Which of 9 crystals that contain sulfur has a minimum direct gap of 3.075 eV, within 0.080 eV? We calculate minimum direct gap for one candidate at a time, at the PBEsol level with VASP. Previously calculated values of the formation energy for all candidates are collected in the table that follows.

```
candidate          formation energy (eV/atom)
Mg5TeS4 (R3m)                         -1.2559
BaNa2S2 (P-3m1)                       -1.4972
LiLaSO (P4/nmm)                       -2.5418
ZnPb3Se2S2 (P3m1)                     -0.3868
Lu2SO2 (P-3m1)                        -3.2270
Cd4SnS6 (Cc)                          -0.4989
MgZn3S4 (R3m)                         -0.9525
YAlS3 (Imma)                          -1.5002
KLiS2 (P6_3/mmc)                      -0.7916
```

For crystals that contain sulfur, earlier results show that a higher formation energy mostly goes with a smaller minimum direct gap. This trend guides the choice of the next candidate. The calculation for Cd4SnS6 comes first and returns 1.068 eV. Since the value is too low, LiLaSO is tried next, having a lower formation energy of -2.5418 eV/atom. It yields 3.072 eV. This crystal is the one sought, and the search ends after two runs.